**Screening selenium-doped crystals for a target change in volume per atom**

Using the unnamed code and HSE06, the change in volume per atom of 11 selenium-doped crystals is calculated candidate by candidate until one reaches 0.993 % within 0.200 %. For each candidate, the distance to the site's neighbours from earlier calculations is listed here.

```
candidate     crystal structure                      defect  mean distance to neighbours (Å)
MgO                   rock salt  Se-doped, cell of 54 atoms                           2.2795
ZnGaNO                   Pca2_1  Se-doped, cell of 32 atoms                           2.3760
SrZrO3                     Pnma  Se-doped, cell of 40 atoms                           2.5009
BeSiN2                   Pna2_1  Se-doped, cell of 64 atoms                           2.1486
In8As5N3                  I-4m2  Se-doped, cell of 32 atoms                           2.7039
Y2O3                       Ia-3  Se-doped, cell of 40 atoms                           2.6721
LiH3C3N3ClO3                R3m  Se-doped, cell of 56 atoms                           2.1631
ScVO4                  I4_1/amd  Se-doped, cell of 36 atoms                           2.1833
CuPN2                     I-42d  Se-doped, cell of 40 atoms                           2.2041
WN                      WC type  Se-doped, cell of 36 atoms                           2.4223
ZrTe                    WC type  Se-doped, cell of 36 atoms                           2.8247
```

For selenium-doped crystals, a larger distance to the site's neighbours mostly goes with a smaller change in volume per atom, as earlier results show. We use this to choose.

Starting with Se-doped CuPN2, the calculation gives a change in volume per atom of 4.947 %. Too high, then. Next is Se-doped Y2O3, whose distance to the site's neighbours of 2.6721 Å is larger, and it yields 2.889 %. To bring the value down, Se-doped ZrTe is calculated (distance to the site's neighbours 2.8247 Å, larger): -0.882 %. A straight line through the last two results puts the target at a distance to the site's neighbours of about 2.7488 Å. Of the remaining candidates, Se-doped In8As5N3 (2.7039 Å) comes nearest and gives 0.468 %. Here the search ends without a result. By the rule that guided it and the outcome of the four runs, the wanted distance to the site's neighbours lies between 2.6721 Å and 2.7039 Å. Since none of the untried candidates falls in that interval, there is nothing left to compute. The closest value obtained was 0.468 %, for Se-doped In8As5N3.